Finding a target effective electron mass among crystals that contain zinc

The task was to find a crystal with an effective electron mass of 0.28 mₑ, within 0.03 mₑ, among 14 crystals that contain zinc. Calculations used r2SCAN in the unnamed code, one crystal after another. The table shows the minimum direct gap of the candidates, as found in earlier calculations.

```
candidate             minimum direct gap (eV)
HfZnO3 (R-3)                            4.861
ZnInAsTe (R3m)                          0.615
Zn2HgS3 (I2_12_12_1)                    1.102
ZnAu2O4 (I4_1/amd)                      1.757
CaMg2ZnCd2O6 (Cm)                       1.780
ZrTiZn2O6 (C2/m)                        2.889
MgZn2Te2Se (Cm)                         1.470
Zn4SiSnO8 (I-4)                         2.409
Zn3TeS2 (P3m1)                          0.767
MgZnS2 (P3m1)                           3.046
Ca2Zn3Te3Se2 (R3m)                      0.994
CaMg2ZnCd2Se6 (Cm)                      2.043
ZnCdHgTe3 (P3m1)                        0.488
MgZn4SeS4 (R3m)                         2.221
```

For crystals that contain zinc, earlier data linked minimum direct gap and effective electron mass. A larger minimum direct gap mostly came with a larger effective electron mass. That guided which candidate we tried. The first candidate was MgZn2Te2Se. Its effective electron mass came out as 0.17 mₑ. Too low. The next candidate needed a larger minimum direct gap. CaMg2ZnCd2O6 had 1.780 eV and gave 0.29 mₑ. This crystal met the target of 0.28 mₑ. The search ended.